For NaBr (rock salt), we want to find the thickness of a film with (110) faces at which the ionisation energy comes to 5.96 eV, within 0.01 eV. We answer this with calculations using PBE in GPAW 26.7.0 with local orbitals. The atomic positions and cell shapes come from an earlier relaxation with PBEsol. To answer this, we work with a short list of settings: 4.2, 8.4, 12.5 and 16.7 Å. No other settings can be used for the runs.

Our first calculation is at 4.2 Å, and the result is 6.24 eV. With 8.4 Å, the next run gives 6.05 eV. We chose this setting because the first run, made at one end of the range, gave a value that was too high, which leaves only the settings on one side.

The last step went the right way but not far enough, so the next run is at 12.5 Å, further on. It gives 5.98 eV. We are closer now, though not yet there. Continuing the same way to 16.7 Å gives 5.96 eV. This is within the tolerance, so we stop. In total the search needed four runs.

The following table gathers the runs we have just walked through, from first to last.

| thickness (Å) | ionisation energy (eV) |
|---|---|
| 4.2 | 6.24 |
| 8.4 | 6.05 |
| 12.5 | 5.98 |
| 16.7 | 5.96 |